Goal: a lattice parameter a of 13.723 Å for In2SbP (Cm), within 0.050 Å, by adjusting the share of In replaced by Al. All runs use PBE in VASP 6.6.1. Calculations can be run at 0, 25, 50, 75 and 100 %, but not at values in between or beyond these.

The run at 75 % comes first and gives 13.985 Å.

Too high so far. I need a second point to see the direction, and the run at 100 % gives 13.694 Å.

So the answer is 100 %, with 13.694 Å, found in two runs.